## A search of crystals of three elements by longitudinal speed of sound

I used PET-OMat-S in UPET to find which of 14 crystals of three elements reaches a longitudinal speed of sound of 3.67 km/s. The tolerance was 0.20 km/s, and each run covered one candidate.

The candidates and their known mean atomic mass:

```
candidate,mean atomic mass (u)
Sr2Pd3Pt (R-3m),115
AlIn4N5 (C2/m),56
HfSiS (P4/nmm),80
Mg3ZnSe4 (R-3m),57
Co2NiPd (P2_1/m),71
AlCo4Mo (F-43m),60
TiNbSi4 (Amm2),42
Ag3BiS3 (R3c),90
Ta2WMo2 (Fmmm),148
Ag2AuIr (Pmm2),151
NbAlCo2 (P4/mmm),59
Sc5FeN6 (P-3m1),30
Hf5P4C (I4/m),103
PdWS4 (Imma),70
```

Earlier results tell us something about crystals of three elements. When the mean atomic mass is higher, the longitudinal speed of sound is mostly lower. I relied on that.

AlCo4Mo came first. Its longitudinal speed of sound is 6.17 km/s. The result is above the target. I moved to a crystal with a higher mean atomic mass, Sr2Pd3Pt with 115 u. It comes out at 3.80 km/s. That settles it, after two runs in total.